Finding the biaxial strain in the (001) plane that gives Al3Ga (C2/m) the wanted strain normal to the plane

Here we search for the biaxial strain in the (001) plane that gives Al3Ga (C2/m) a strain normal to the plane of -1.422 %, within 0.400 %. Each run is a calculation with PBE in GPAW 26.7.0. Only the settings -3, -1.5, +1.5 and +3 % can be used for the runs, so we have to pick from this list.

Our first run is at -1.5 %. It gives 2.215 %. Our result is too high, so we need to move the setting. We know that a crystal that is stretched in a plane usually gets thinner across it. That points us to +1.5 %, which gives -1.255 %. Good, that lies within the tolerance of the target value. The search ends here.